Screening of crystals that contain selenium for a target band gap

PBEsol calculations in GPAW with local orbitals are used to identify, among 11 crystals that contain selenium, a crystal whose band gap equals 0.57 eV within 0.08 eV. One candidate is calculated at a time. Structural relaxation was performed separately, using r2SCAN, before the properties were computed.

The table below lists the previously known mean atomic mass of each candidate.

| candidate | structure | mean atomic mass (u) |
|---|---|---|
| Na3Y3Se5S | Cm | 64 |
| MgHgSe2 | R3m | 96 |
| Cu3AsSe4 | P-43m | 73 |
| Cd2Hg2Te2SeS | Pmm2 | 124 |
| GePbSb2TeSe4 | Cm | 107 |
| MgZn3SeS3 | Pm | 49 |
| Ge6TeSe5 | C2/m | 80 |
| LiGa2CuSe4 | I-4 | 66 |
| Cd3SeS2 | Imm2 | 80 |
| Li2MgSnSe2S2 | Pc | 47 |
| Be2SeS | I-42d | 32 |

In previous results for crystals that contain selenium, the mean atomic mass and the band gap tend to move in opposite directions, so a higher mean atomic mass is taken to indicate a smaller band gap when candidates are selected.

1. MgZn3SeS3 is calculated first and gives 1.90 eV.
2. The value exceeds the target, so a candidate with a higher mean atomic mass is chosen. For Ge6TeSe5 (80 u), 0.00 eV is obtained.
3. The target is estimated at a mean atomic mass of about 71 u by a straight line through the last two points, and Cu3AsSe4, with 73 u, is the closest remaining choice. It gives 0.00 eV.
4. Since this result is too low, a crystal with a lower mean atomic mass is selected next: Na3Y3Se5S, with 64 u, which gives 1.83 eV.
5. Linear estimation based on the last two results indicates a mean atomic mass of roughly 70 u. The candidate nearest to this, LiGa2CuSe4 at 66 u, results in 0.88 eV.

The wanted crystal could not be located among the candidates examined. It is inferred from the results and the governing rule that its mean atomic mass lies between 66 u and 73 u, a range in which no untried candidate is found. Across the five runs performed, the closest value, 0.88 eV, was computed for LiGa2CuSe4.